Setting the band gap of Ta2O5 (Pmmn) through the biaxial strain in the (100) plane

The aim here is to find the biaxial strain in the (100) plane at which Ta2O5 (Pmmn) has a band gap of 2.36 eV, within 0.01 eV, using PBE calculations in CP2K. These calculations start from structures that had already been relaxed with PBEsol. No intermediate settings are available, as runs are limited to -0.5, 0, +0.5 and +1 %.

The search begins with a run at 0 %. The result is 2.19 eV. This is too low, and one run does not show which way to go, so a second run is made at +0.5 %. It gives 2.28 eV. A linear estimate from the last two results puts the target at roughly +0.94 %, so the next run is at +1 %. It gives 2.36 eV. That is within the tolerance of the target value, and no further runs are needed.